Which share of Hg replaced by Mg gives ZnHgS2 (R3m) a mean nearest-neighbour distance of 2.360 Å? A result within 0.001 Å counts as a hit. Runs are made with PET-OMAD-S in UPET 0.3.1. The runs are limited to 0, 25, 50, 75 and 100 %.

We begin with 100 %. This gives 2.352 Å. The first run used the setting at one end of the range, and its result was too low. Only settings on one side of it are left. The next run uses 50 %. It gives 2.360 Å. This value is close enough to the target. No further runs are needed.